The task is to pick out, from 8 crystals that contain manganese, one that has a maximum atomic spin moment of 4.11 μB within 0.05 μB. We calculate the maximum atomic spin moment for a single candidate at a time with PBEsol, run in VASP.

Before we start, it helps to look at what earlier calculations tell us. The following table gives the density of states near the Fermi level for each candidate.

<table>
<tr><th>candidate</th><th>DOS within 0.2 eV of the Fermi level (states/eV per atom)</th></tr>
<tr><td>Mn6ZnGeC2 (P4/mmm)</td><td>0.8</td></tr>
<tr><td>MnFeNi3Cu3 (P-4m2)</td><td>1.0</td></tr>
<tr><td>Mn3Zn2Au (P-3m1)</td><td>0.8</td></tr>
<tr><td>K2MnCuF6 (Fm-3m)</td><td>0.2</td></tr>
<tr><td>MnZnNiRh (Pmmm)</td><td>0.5</td></tr>
<tr><td>Mn4CdP4S (I4/mmm)</td><td>0.6</td></tr>
<tr><td>Mn3Ru3Sn2 (P4mm)</td><td>1.0</td></tr>
<tr><td>MnCrGe (P6_3/mmc)</td><td>1.3</td></tr>
</table>

Earlier results for crystals that contain manganese show that those with a higher density of states near the Fermi level mostly have a smaller maximum atomic spin moment, and we can use this to guide our choice.

For Mn3Ru3Sn2, the first candidate, the result is 2.81 μB. Since the result is too low, the next candidate should have a lower density of states near the Fermi level. MnZnNiRh, at 0.5 states/eV per atom, gives 3.41 μB. That falls short of the target, so we move to a lower density of states near the Fermi level and calculate K2MnCuF6 (0.2 states/eV per atom). The result is 4.08 μB. So this is the crystal we were looking for, with a result close enough to 4.11 μB. The search took three runs.